To find the biaxial strain in the (0001) plane at which the band gap of WMoSeS3 (P3m1) is 0.692 eV, within 0.006 eV, I ran a series of calculations with PBEsol in GPAW 26.7.0. Before these calculations, the structures were relaxed with PBE+D3(BJ). Bear in mind that the calculations can be set up at -3, -1.5, 0, +1.5 and +3 % and at no other settings.

My starting point was +3 %, and the result there was 0.462 eV. With the first run at the very end of the range and its value too low, there was just one direction left to go. 0 % came next and gave 0.709 eV. I then tried +1.5 %, between 0 % and +3 %, since the target lies between the results at those two settings. The result was 0.693 eV. Since this lies within the tolerance, the search was complete after three runs.